A density of 11.59 g/cm³, within 0.01 g/cm³, is targeted for LuBi (rock salt) by varying the strain along [111] under uniaxial stress. All runs were made in GPAW with PBEsol+D3(BJ). Calculations can be carried out at -0.8, 0, +0.8 and +1.6 % only.

Starting at 0 %, the result is 11.56 g/cm³.

The value so far is too low. Since stretching a crystal usually lowers its density, the next run uses -0.8 %, which gives 11.59 g/cm³.

This falls within the tolerance, so the search is complete after two runs.